The share of S replaced by Se is sought at which PtS2 (single layer) has a mean nearest-neighbour distance of 2.4017 Å (tolerance 0.0070 Å). Runs are done with PBE in CP2K. The search is confined to 0, 25, 50, 75 and 100 %, since runs are possible at these settings only.

Starting at 75 %, the result is 2.4748 Å. The value exceeds the target. To establish which way to go, a run at 50 % follows. It gives 2.4443 Å. A straight line through the two latest points meets the target near 15 %, so 25 % is chosen. Result: 2.4215 Å. By a linear estimate the target lies at about 3 %. The nearest setting, 0 %, is run next and gives 2.4045 Å. This is within tolerance of the target, and the search ends.